This section finds the biaxial strain in the (10-10) plane that gives MgCdS2 (P3m1) a volume per atom of 24.045 Å³. The tolerance is 0.030 Å³. PET-OMAD-S calculations in UPET are used. Only the settings -1, 0, +1 and +2 % can be used.

The first run, at 0 %, gives 23.639 Å³.

So far the value is too low. We know that stretching a crystal usually gives it more volume. The search therefore moves to +2 % and obtains 24.049 Å³.

The value 24.049 Å³ at +2 % meets the target of 24.045 Å³. This took two runs.

For exactly 24.045 Å³, interpolation between runs gives a setting of about +1.98 %.